The target was an electron affinity of 4.7 eV, within 0.1 eV, among 12 films with (100) faces. Calculations used PBE+D3(BJ) in Quantum ESPRESSO, one candidate at a time. The crystal structures had been relaxed with PBEsol before these calculations.

Earlier calculations had already given the band gap for every candidate. These values are shown in the table.

```
candidate       crystal structure    film  band gap (eV)
BaSrO4(100)                Pmn2_1  10.1 Å           2.39
CaLi2GeO4(100)              I-42m  12.8 Å           3.61
Al3AsP2(100)                 Imm2   7.8 Å           1.28
Ba2CaB2O6(100)               C2/m  12.6 Å           2.96
GeO2(100)                  rutile   4.4 Å           2.70
SiGeO4(100)                  P2_1   4.4 Å           4.27
MgCd2Se3(100)               I-4m2  10.7 Å           1.65
Cd2HgSe2S(100)               Imm2   8.5 Å           1.09
GaInP2(100)                Pmn2_1   6.0 Å           0.66
CdPbSe2(100)               Pmn2_1   8.1 Å           1.25
In3As2N(100)                 Imm2   8.0 Å           0.78
Cs3I2Br(100)                 Cmmm  12.6 Å           3.41
```

The search drew on earlier results for films with (100) faces, in which a larger band gap mostly coincided with a smaller electron affinity. For BaSrO4(100), the first candidate, the result was 1.0 eV. Since the value fell short of the target, GaInP2(100) was chosen for its smaller band gap of 0.66 eV. Its result was 4.7 eV. This was the crystal sought, and the search for 4.7 eV ended after two runs.